Among 15 crystals of space group I4/mmm, the task is to find a crystal whose mean nearest-neighbour distance is 2.428 Å to within 0.030 Å. The mean nearest-neighbour distance is calculated with MACE-MPA-0, in MACE, candidate by candidate. Each candidate's mean atomic mass is known in advance:

```
candidate    mean atomic mass (u)
HfCo2Si2                     70.5
MoPb2                       170.1
Zr2Ti3N5                     39.6
CoPb2N2                     100.3
Pb3SeS2                     127.4
HfCo2Pt2                    137.3
V7Ni                         51.9
Fe2NiPt                      91.4
AlNi12SiGe2                  56.5
In2TeO2                      77.8
ScCu2                        57.3
Ta2Te5                      142.8
BaRh2As2                     98.6
Sc2MnS4Cl2                   38.2
HfMo3N4                      65.3
```

Earlier results suggest that, within crystals of space group I4/mmm, the mean nearest-neighbour distance is mostly larger where the mean atomic mass is higher. This informs the next choice.

Starting with Pb3SeS2, the calculated mean nearest-neighbour distance is 2.991 Å.

As the value is above the target, Zr2Ti3N5 is chosen next for its lower mean atomic mass of 39.6 u. It yields 2.140 Å.

A linear estimate from the last two results places the target near a mean atomic mass of 69.3 u. The closest remaining candidate is HfCo2Si2, at 70.5 u, which gives 2.374 Å.

The straight line through the two latest results meets the target at a mean atomic mass near 77.6 u. The next candidate, In2TeO2 (77.8 u), returns 2.433 Å.

The search ends with this crystal, which meets the target after four runs.